## Screening crystals that contain silicon by band gap

Here the question is which of 9 crystals that contain silicon has a band gap of 6.058 eV, within 0.200 eV. To answer it, I calculate the band gap with revPBE in GPAW, one crystal at a time. For the structures themselves I relied on a prior relaxation with PBEsol.

The following list shows the mean atomic mass of all candidates, which is available before the search begins.

<table>
<tr><th>candidate</th><th>mean atomic mass (u)</th></tr>
<tr><td>Co3PtSi8 (Pmmm)</td><td>49.7</td></tr>
<tr><td>ZrSi2O6 (C222)</td><td>27.0</td></tr>
<tr><td>Hf3Si2GeN8 (Pm)</td><td>55.5</td></tr>
<tr><td>SiGe (zinc blende)</td><td>50.4</td></tr>
<tr><td>TiVSi2Ge2 (C2)</td><td>50.0</td></tr>
<tr><td>GeSiC2 (P3m1)</td><td>31.2</td></tr>
<tr><td>Si2GeN4 (P2_1/m)</td><td>26.4</td></tr>
<tr><td>SiO2 (P3_121)</td><td>20.0</td></tr>
<tr><td>TiWSi2Ge2 (C2)</td><td>72.2</td></tr>
</table>

Within crystals that contain silicon, the earlier data show that a higher mean atomic mass usually means a smaller band gap. This guides which crystal I look at next.

1. First I calculate Si2GeN4, which gives 3.787 eV.
2. That is too low, so I turn to a crystal with a lower mean atomic mass: SiO2, whose mean atomic mass is 20.0 u. It gives 6.038 eV.

This candidate is the one I wanted, found after two runs.